This entry looks for an electron affinity of 4.30 eV, to within 0.06 eV, among 11 films that contain lead, calculating one candidate at a time with LDA in SIESTA 5.4.2. The geometries used here come from an earlier relaxation with PBE.

Previous calculations give these band gaps for the candidates.

| candidate | crystal structure | film | band gap (eV) |
|---|---|---|---|
| HfAl2PbO6(11-20) | P-3m1 | 3.5 Å | 2.7 |
| Sr3Ge2PbCl12(11-20) | – | 8 Å, Ge at the surface | 3.0 |
| Pb6Te2SeS3(110) | P2/m | 7.6 Å | 0.7 |
| SnPbSeS(11-20) | R3m | 12.8 Å | 0.9 |
| Sr3Ca2PbCl12(11-20) | – | 8 Å, Ca at the surface | 3.7 |
| SrPbCl4(11-20) | – | 8 Å, Pb at the surface | 3.2 |
| ZrTiPb2O6(010) | Amm2 | 12.0 Å | 2.4 |
| GePb3C2(11-20) | P3m1 | 4.0 Å | 0.4 |
| SnPbTeSe(11-20) | R3m | 4.5 Å | 1.1 |
| Sr3Hg2PbCl12(11-20) | – | 8 Å, Hg at the surface | 2.4 |
| Pb2SeS(11-20) | R-3m | 8.6 Å | 1.2 |

Previous data on films that contain lead link a larger band gap to a smaller electron affinity in most cases, and that steers which candidate comes next.

A first calculation on Sr3Ca2PbCl12(11-20) returns 2.41 eV.

Below target, so the next pick is GePb3C2(11-20), whose band gap, 0.4 eV, is smaller. Result: 4.33 eV.

That matches the target within tolerance, and the search ends with this crystal.